For Si2GeO6 (C2), the question is which strain along [001] under uniaxial stress gives a volume per atom of 12.96 Å³, to within 0.01 Å³. It is answered with PBEsol calculations in GPAW. Only the following settings can be calculated: -1.6, -0.8, 0, +0.8 and +1.6 %.

Starting at 0 % gives 13.07 Å³. So far the value is too high. It is known that stretching a crystal usually gives it more volume. Accordingly, -1.6 % is tried next and gives 12.96 Å³. This is within the tolerance, so the search ends.